The question here concerns Sb2S3 (Pnma): for what biaxial strain in the (100) plane is its in-plane stress equal to -1.32 GPa, within 0.10 GPa? I address it with rev-vdW-DF2, as implemented in VASP. Calculations are available only at the following settings: -1.5, -0.75, +0.75 and +1.5 %.

The run at -0.75 %, with which I began, gives -0.67 GPa. The search has so far produced a value that is too high. As more stretching needs more tensile stress, the setting to try next is -1.5 %. Its result is -1.39 GPa. This meets the target of -1.32 GPa within the tolerance, which concludes the search.